The search runs over 12 silver-doped crystals. The target substitution energy is 7.1 eV, within 0.4 eV. One candidate at a time gets an r2SCAN+D3(BJ)-ATM calculation in the unnamed plane-wave code.

The table below lists the distance to the site's neighbours for each candidate. These values come from earlier calculations.

| candidate | crystal structure | defect | mean distance to neighbours (Å) |
|---|---|---|---|
| MgSiP2 | I-42d | Ag-doped, cell of 40 atoms | 2.4986 |
| Ta2O5 | C2/c | Ag-doped, cell of 28 atoms | 2.0061 |
| InCuTe2 | I-42d | Ag-doped, cell of 32 atoms | 2.7476 |
| CuBC4N4 | P-43m | Ag-doped, cell of 40 atoms | 2.2035 |
| CdSe | rock salt | Ag-doped, cell of 32 atoms | 2.8406 |
| MgZnO2 | Pmc2_1 | Ag-doped, cell of 32 atoms | 2.2024 |
| ZnMoO4 | P2/c | Ag-doped, cell of 24 atoms | 2.2103 |
| ZnS | zinc blende | Ag-doped, cell of 54 atoms | 2.4589 |
| ScVO4 | I4_1/a | Ag-doped, cell of 24 atoms | 1.9630 |
| MgWO4 | P2/c | Ag-doped, cell of 24 atoms | 2.2115 |
| LiCl | rock salt | Ag-doped, cell of 54 atoms | 2.6720 |
| LaAlO3 | R-3c | Ag-doped, cell of 40 atoms | 2.0848 |

Earlier results give us a hint for silver-doped crystals. Those with a larger distance to the site's neighbours mostly have a lower substitution energy. We let this guide the choice. Take Ag-doped ZnMoO4 first. It gives 3.7 eV. Below target. We go to Ag-doped Ta2O5, with its smaller distance to the site's neighbours of 2.0061 Å, and get 13.8 eV. Fit a line through the two latest results. It suggests a distance to the site's neighbours of roughly 2.1416 Å. Among the rest, Ag-doped LaAlO3 is closest with 2.0848 Å. That gives 10.4 eV. A linear estimate from the last two points says the distance to the site's neighbours should be about 2.1612 Å. The closest remaining candidate is Ag-doped MgZnO2, with 2.2024 Å. Its result is 6.8 eV. This meets 7.1 eV within the tolerance. So the search has found its crystal.